Searching yttrium vacancies for a target defect formation energy

Among 12 yttrium vacancies, one with a defect formation energy of 9.148 eV is sought, within 0.500 eV. The candidates are calculated one by one with r2SCAN in the unnamed code.

Each candidate has a known outward shift of the neighbours from previous calculations. The table shows these values.

```
candidate  crystal structure                                             defect  mean outward shift of neighbours (Å)
YSc4N5                I4/mmm                        Y vacancy, cell of 49 atoms                                   0.1
YIr2Si2               I4/mmm                        Y vacancy, cell of 24 atoms                                   0.0
Y2ScAlO6                  R3          Y vacancy (site 2 of 2), cell of 39 atoms                                   0.2
Y2TaNbO8                  C2          Y vacancy (site 2 of 2), cell of 23 atoms                                   0.2
YGa5Co                P4/mmm                        Y vacancy, cell of 27 atoms                                  -0.1
Y2Zr2O7                Fd-3m                        Y vacancy, cell of 43 atoms                                   0.2
YRh3C                  Pm-3m                        Y vacancy, cell of 39 atoms                                   0.0
Y4TeSe2                 R-3m          Y vacancy (6-fold site), cell of 27 atoms                                   0.0
Y2Sc3N5                 R-3m                        Y vacancy, cell of 39 atoms                                   0.1
YAlO3                    R32                        Y vacancy, cell of 39 atoms                                   0.2
Y8C3N                   R-3m  Y vacancy (next to 2 C and 1 N), cell of 23 atoms                                   0.2
Y3Sc2InP6               P3m1          Y vacancy (site 3 of 3), cell of 47 atoms                                   0.1
```

Candidates are chosen with one trend in mind. In earlier results for yttrium vacancies, those with a larger outward shift of the neighbours mostly show a higher defect formation energy.

1. The search starts with the Y vacancy in Y2Zr2O7. The result is 15.186 eV.
2. The value exceeds the target. The search moves to a smaller outward shift of the neighbours. The Y vacancy in Y2Sc3N5 has 0.1 Å and gives 9.295 eV.

The search is complete after two runs. This crystal meets the target.